# The maximum gap near the Fermi level across silicon-doped crystals and the search for a target value

Goal: a maximum gap near the Fermi level of 0.431 eV, within 0.100 eV, among 17 silicon-doped crystals. Method: PBE in the unnamed plane-wave code, applied to one candidate after another.

Earlier calculations give the distance to the site's neighbours of each candidate. The table lists these values.

```json
[
  {"candidate": "Al6Sb3AsP2", "crystal structure": "Cm", "defect": "Si-doped, cell of 48 atoms", "mean distance to neighbours (Å)": 2.466},
  {"candidate": "GaAlAs2", "crystal structure": "Pmn2_1", "defect": "Si-doped, cell of 32 atoms", "mean distance to neighbours (Å)": 2.431},
  {"candidate": "AlGa4In3P8", "crystal structure": "Pm", "defect": "Si-doped, cell of 32 atoms", "mean distance to neighbours (Å)": 2.330},
  {"candidate": "In2O3", "crystal structure": "R-3c", "defect": "Si-doped, cell of 30 atoms", "mean distance to neighbours (Å)": 1.884},
  {"candidate": "GaInAsP", "crystal structure": "I2_12_12_1", "defect": "Si-doped, cell of 32 atoms", "mean distance to neighbours (Å)": 2.510},
  {"candidate": "Be2Al3GaO8", "crystal structure": "Pm", "defect": "Si-doped, cell of 42 atoms", "mean distance to neighbours (Å)": 1.651},
  {"candidate": "ScAlIn2N4", "crystal structure": "P-42m", "defect": "Si-doped, cell of 32 atoms", "mean distance to neighbours (Å)": 1.799},
  {"candidate": "AlGaIn2N4", "crystal structure": "I-4", "defect": "Si-doped, cell of 32 atoms", "mean distance to neighbours (Å)": 1.796},
  {"candidate": "MgAl2O4", "crystal structure": "Imma", "defect": "Si-doped, cell of 28 atoms", "mean distance to neighbours (Å)": 1.862},
  {"candidate": "AlGa3O6", "crystal structure": "Cm", "defect": "Si-doped, cell of 30 atoms", "mean distance to neighbours (Å)": 1.670},
  {"candidate": "Al6GaAs2P5", "crystal structure": "R3m", "defect": "Si-doped, cell of 42 atoms", "mean distance to neighbours (Å)": 2.435},
  {"candidate": "GaB5As6", "crystal structure": "Cm", "defect": "Si-doped, cell of 36 atoms", "mean distance to neighbours (Å)": 2.052},
  {"candidate": "AgBiP2S6", "crystal structure": "–", "defect": "Si-doped, sheet, cell of 30 atoms", "mean distance to neighbours (Å)": 2.166},
  {"candidate": "Ga5As2P3", "crystal structure": "R3m", "defect": "Si-doped, cell of 30 atoms", "mean distance to neighbours (Å)": 2.365},
  {"candidate": "Cs2Tl2Cl3F3", "crystal structure": "R3m", "defect": "Si-doped, cell of 30 atoms", "mean distance to neighbours (Å)": 2.142},
  {"candidate": "ZnSnP2", "crystal structure": "P-4m2", "defect": "Si-doped, cell of 32 atoms", "mean distance to neighbours (Å)": 2.489},
  {"candidate": "GaN", "crystal structure": "zinc blende", "defect": "Si-doped, cell of 54 atoms", "mean distance to neighbours (Å)": 1.804}
]
```

Earlier results on silicon-doped crystals help here. Where the distance to the site's neighbours is larger, the maximum gap near the Fermi level is mostly smaller. The next candidate is chosen on this basis.

First candidate: Si-doped Be2Al3GaO8, with a maximum gap near the Fermi level of 2.934 eV. We are above the target. We pick a crystal with a larger distance to the site's neighbours. That is Si-doped GaAlAs2, with 2.431 Å, and it gives 0.893 eV. The result is too high. Si-doped GaInAsP has a larger distance to the site's neighbours, namely 2.510 Å. It comes out at 0.262 eV. Drawing a straight line through the last two results gives about 2.489 Å for the distance to the site's neighbours. Of those left, Si-doped ZnSnP2 (2.489 Å) is nearest: 0.226 eV. Si-doped ZnSnP2 did not behave as the rule of thumb predicts. Its result is further from the target. The distance to the site's neighbours is only part of the picture. We are below the target. We pick a crystal with a smaller distance to the site's neighbours. That is Si-doped Al6GaAs2P5, with 2.435 Å, and it gives 0.889 eV. The linear estimate from the last two results is a distance to the site's neighbours of about 2.472 Å. Among the remaining candidates, Si-doped Al6Sb3AsP2 is nearest, with 2.466 Å. The result is 0.483 eV. This crystal is the one sought. The search took six runs.